Here is the search for a maximum zone-centre phonon frequency without LO shift of 773 cm⁻¹, within 30 cm⁻¹, among 12 crystals of three elements. The maximum zone-centre phonon frequency without LO shift was calculated for one candidate at a time, with SevenNet-0+D3(BJ) in SevenNet.

The candidates' mean nearest-neighbour distances, from calculations done earlier, are set out in this table:

```
candidate	mean nearest-neighbour distance (Å)
BaSi2O5 (C2/m)	1.821
ZrSnS4 (P2/m)	2.574
Be4CdSe5 (I-4m2)	2.267
ScAlO3 (C2/m)	1.833
Al5Sb4As (Imm2)	2.577
Sc4AlN5 (R-3m)	2.182
MnCdTe2 (R3m)	2.724
GePbO4 (Cmmm)	1.959
LuGaO3 (C2/m)	1.916
ZrPtSe4 (P2/m)	2.569
RbBF4 (Cmcm)	1.652
Y4P2O3 (P-6m2)	2.426
```

I chose candidates with one trend in mind: in earlier results for crystals of three elements, those with a larger mean nearest-neighbour distance tend to have a lower maximum zone-centre phonon frequency without LO shift.

For BaSi2O5, the first candidate, the maximum zone-centre phonon frequency without LO shift came out as 1006 cm⁻¹. Being above the target, this pointed towards a larger mean nearest-neighbour distance, so I took Sc4AlN5 next, with a mean nearest-neighbour distance of 2.182 Å, and got 750 cm⁻¹. So the answer is Sc4AlN5, at 750 cm⁻¹, found in two runs.